Task: find the pressure at which the band gap of BaTiO3 (R3m) reaches 3.59 eV, within 0.03 eV. Calculations with G0W0@LDA in ABINIT 10.8.3 answer this. Before the calculations, each structure was relaxed with PBEsol. Only the following settings are available for runs: 0, 2.5, 5 and 7.5 GPa.

The first run, at 0 GPa, gives 3.85 eV. The first run already used a setting at the end of the range, and its value came out too high. That leaves only the settings on one side of it, so the next run uses 2.5 GPa. It gives 3.69 eV. A straight line through the last two runs reaches the target near 4.1 GPa. The nearest available setting, 5 GPa, gives 3.53 eV. Look at 2.5 GPa and 5 GPa. No other setting lies between them. The target of 3.59 eV falls between their results. But both results miss the tolerance. So the search ends with 5 GPa as the closest, at 3.53 eV. Drawing a straight line between the two results gives about 4.1 GPa.